The task is to find, among 11 crystals that contain magnesium, a crystal with an effective hole mass of 0.241 mₑ to within 0.020 mₑ. Each candidate is calculated in turn with LDA in GPAW 26.7.0. Values of the band gap from earlier calculations are available for all candidates and appear in the table that follows.

| candidate | structure | band gap (eV) |
|---|---|---|
| MgHgS2 | P3m1 | 0.76 |
| MgZn2Te3 | Imm2 | 1.58 |
| MgZn2O3 | Imm2 | 1.54 |
| Ca2Mg3CdSb4 | Cm | 0.54 |
| MgZn2S3 | Imm2 | 2.45 |
| Na4MgZn3As4 | I-42m | 0.52 |
| MgZn2Se3 | Imm2 | 1.64 |
| Mg8SeS7 | P3m1 | 2.70 |
| CaMg2P2 | P-3m1 | 1.19 |
| NaMgAs | P4/nmm | 1.07 |
| MgZnTe2 | P3m1 | 1.29 |

Previous results for crystals that contain magnesium suggest that their effective hole mass mostly rises with the band gap, being larger where the band gap is larger. This relation guided which candidates were tried. For the first candidate, Mg8SeS7, the calculation gives 0.693 mₑ. Since the result lies above the target, we turn to a crystal with a smaller band gap, namely NaMgAs (1.07 eV), which yields 0.257 mₑ. This is the crystal that was sought, and the search ends here.